# Strain along [100] under uniaxial stress as a handle on the density of MnFe2CoNi8 (C2/m)

Task: find the strain along [100] under uniaxial stress at which the density of MnFe2CoNi8 (C2/m) reaches 8.57 g/cm³, within 0.01 g/cm³. Each trial is an MEAM calculation in LAMMPS. For this exercise, the available settings are limited to -1, 0, +1 and +2 %.

A first calculation at 0 % yields 8.54 g/cm³. So far the result is too low, and it is known that stretching a crystal usually lowers its density. The search therefore continues with -1 % and obtains 8.58 g/cm³. The target of 8.57 g/cm³ is now met within the tolerance, and the search is complete. An interpolated setting for exactly 8.57 g/cm³ would be about -0.75 %.